To find the pressure at which the mean nearest-neighbour distance of HfSnPb2O6 (P4/mmm) comes to 2.191 Å within 0.003 Å, we ran PBEsol calculations in VASP. The possible settings were 0, 4, 8 and 16 GPa, and runs were restricted to these.

We started at 0 GPa, which gave 2.207 Å.

Because pressure usually brings the atoms closer together and the last result was too high, the next setting followed directly: 4 GPa. Its run gave 2.191 Å. The value was within the tolerance, so we stopped after two runs.